### Selecting from crystals of three elements by maximum zone-centre phonon frequency without LO shift

Among 13 crystals of three elements, one with a maximum zone-centre phonon frequency without LO shift of 104 cm⁻¹ (tolerance 20 cm⁻¹) is sought. The maximum zone-centre phonon frequency without LO shift is calculated candidate by candidate using MACE-MPA-0 in MACE.

Each candidate's mean atomic mass is available beforehand and is given in the table.

<table>
<tr><th>candidate</th><th>mean atomic mass (u)</th></tr>
<tr><td>FeCo2Ni (Pmm2)</td><td>58.10</td></tr>
<tr><td>HgPb2Te3 (Immm)</td><td>166.30</td></tr>
<tr><td>Zn3Pd3As2 (Pmm2)</td><td>83.16</td></tr>
<tr><td>Hf4PtSi3 (Pm)</td><td>124.16</td></tr>
<tr><td>TaSiAs (P4/nmm)</td><td>94.65</td></tr>
<tr><td>Ta3W3C5 (Cm)</td><td>104.95</td></tr>
<tr><td>SrTiO3 (P4mm)</td><td>36.70</td></tr>
<tr><td>HfAlCo2 (P4/mmm)</td><td>80.83</td></tr>
<tr><td>Al4SbAs3 (Cm)</td><td>56.81</td></tr>
<tr><td>Mn4CoP (P4/mcc)</td><td>51.61</td></tr>
<tr><td>CaCO3 (R-3c)</td><td>20.02</td></tr>
<tr><td>LiCoF4 (I4_1/amd)</td><td>23.64</td></tr>
<tr><td>ZrHf3Se8 (P-4m2)</td><td>104.87</td></tr>
</table>

Candidates are picked using a trend seen in earlier results for crystals of three elements, where a higher mean atomic mass mostly goes with a lower maximum zone-centre phonon frequency without LO shift.

Starting with Hf4PtSi3, the result is 345 cm⁻¹.

This is too high, so a crystal with a higher mean atomic mass is tried next: HgPb2Te3, whose mean atomic mass is 166.30 u. It gives 96 cm⁻¹.

This crystal is therefore the one that was looked for, and no further candidates need checking.